Among 11 crystals that contain nitrogen, one with a minimum direct gap of 1.008 eV is sought. The tolerance is 0.100 eV. Candidates are calculated one after the other with SCAN in VASP. Relaxation of the structures was done first, with PBE+D3(BJ). The table below gives the known mean atomic mass of each candidate.

```
candidate         mean atomic mass (u)
SiPbN2 (P3m1)                       66
Sn2BrN (Pmn2_1)                     83
Zr2BrN2Cl (R3m)                     54
AlB2N3 (Amm2)                       15
B2PN (Pmm2)                         17
AlB3N4 (P-6m2)                      14
AlGaAsN (P-6m2)                     46
LaNbBr2N2 (Pmm2)                    70
AlB7N8 (Imm2)                       13
Al2PN (P-6m2)                       25
ZrNCl (R-3m)                        47
```

Earlier results for crystals that contain nitrogen show a trend. Those with a higher mean atomic mass mostly have a smaller minimum direct gap. This guides the choice. The rule applies only to crystals that contain nitrogen.

The first candidate is AlB3N4. Its minimum direct gap comes out at 2.877 eV. The result is above the target. So a crystal with a higher mean atomic mass comes next: SiPbN2, at 66 u. It yields 1.397 eV. Linear estimate: the target lies at a mean atomic mass of about 80 u. Among those left, Sn2BrN is closest, with 83 u. It gives 0.556 eV. A straight line through the last two results puts the target at a mean atomic mass of about 74 u. Of the remaining candidates, LaNbBr2N2 comes nearest, at 70 u. It gives 1.062 eV. It matches the target of 1.008 eV. The search stops after four runs.